# How I found the biaxial strain in the (0001) plane for a chosen in-plane stress in InSb (wurtzite)

To find the biaxial strain in the (0001) plane that brings the in-plane stress of InSb (wurtzite) to -2.103 GPa (within 0.200 GPa), I ran a series of PBEsol calculations in Quantum ESPRESSO 7.5. I can only run the calculations at -2, -1, +1 and +2 %, so the answer has to come from one of those settings.

At +2 % the first calculation gives 1.582 GPa. So far the value is too high. We know that more stretching needs more tensile stress, so the next setting I tried was +1 %. It gave 0.860 GPa. Fitting a straight line to the last two points puts the target near -3.1 %, so I ran the closest available setting, -2 %, and got -1.992 GPa. That falls inside the tolerance, and the search took three runs in total.